It is to be found which of 12 crystals that contain germanium reaches an electronic permittivity of 5.40 to within 0.08. For this, r2SCAN calculations in the unnamed plane-wave code are run on one candidate at a time. All calculations were performed on structures previously relaxed with PBE.

The minimum direct gap of each candidate, as known from earlier calculations, is listed in the following table.

| candidate | minimum direct gap (eV) |
|---|---|
| Ge3N4 (P31c) | 2.4 |
| Hf3Ge3N8 (R3) | 1.6 |
| Hf3Ge3N8 (P-6) | 1.9 |
| SiGe5N8 (Pm) | 2.7 |
| Si5GeN8 (Pm) | 4.6 |
| Si3Ge3N8 (P-6) | 3.5 |
| Si3Ge3N8 (Imm2) | 2.6 |
| Si2GeN4 (Pm) | 4.1 |
| Ge5SnN8 (Pm) | 1.7 |
| HfGe5N8 (Pm) | 2.0 |
| Zr3Ge3N8 (R3) | 1.6 |
| Hf5GeN8 (Pm) | 1.7 |

The selection is guided by a trend seen in earlier results for crystals that contain germanium: where the minimum direct gap is larger, the electronic permittivity is mostly lower.

A first calculation was made for SiGe5N8, giving 4.75. Since the result was too low, Hf3Ge3N8 (P-6) was chosen next for its smaller minimum direct gap of 1.9 eV. A value of 5.45 was obtained. This is the crystal that was looked for, and no further candidates are examined. In total, two runs were required.